The aim of this search is to identify, among 12 crystals with the antifluorite structure, one whose band gap equals 2.726 eV to within 0.100 eV. Each candidate was calculated individually with VASP 6.6.1 at the r2SCAN+rVV10 level. For all candidates, the mean atomic mass is available beforehand, as listed below.

```
candidate  mean atomic mass (u)
Ag2Te                       114
Li2Te                        47
Ag2Sn                       111
Na2Te                        58
K2Te                         69
Rb2Te                       100
Li2O                         10
Mg2Si                        26
Rb2S                         68
Ag2O                         77
Na2O                         21
Cs2Te                       131
```

For crystals with the antifluorite structure, earlier calculations indicate that the band gap is mostly smaller where the mean atomic mass is higher. This relation informed the order in which candidates were examined.

The calculation for Ag2Te, the first candidate, gives 0.000 eV. Since the result is too low, a candidate with a lower mean atomic mass was selected, namely Li2Te (47 u), which gives 2.852 eV. A linear estimate from the two most recent results places the target near a mean atomic mass of 50 u. The nearest remaining candidate is Na2Te, with 58 u, which yields 2.634 eV. This is the crystal sought, identified after three runs.